Sought: the pressure that gives GaAs (wurtzite) a band gap of 0.479 eV, within 0.030 eV. All runs were made with PBE in GPAW 26.7.0. No settings other than 0, 1.5, 3, 4.5 and 6 GPa were considered in the calculations.

The value obtained in the first run, at 1.5 GPa, is 0.310 eV. As the value is too low and a single run gives no direction, a further run at 4.5 GPa is required. It gives 0.603 eV.

By a linear estimate from the last two runs, the target lies at about 3.2 GPa. The run is made at the nearest available setting, 3 GPa, and gives 0.462 eV. The target 0.479 eV is thereby reached within the tolerance, and no further runs were made.